Tuning the ionisation energy of MoSe2 (P6_3/mmc) through the number of layers

I looked for the number of layers at which MoSe2 (P6_3/mmc) has an ionisation energy of 5.29 eV, within 0.01 eV. The runs used rev-vdW-DF2 in Quantum ESPRESSO. Keep in mind that the settings are limited to 1, 2, 3 and 5 layers.

I started at 5 layers. That gave 5.24 eV. The first run used a setting at one end of the range, and its value was too low. So only settings on one side are left. Next I tried 2 layers. It gives 5.37 eV. 2 layers and 5 layers give results on either side of the target. So I went to 3 layers in between, which gave 5.29 eV. This lies within the tolerance of the target. The search took three runs.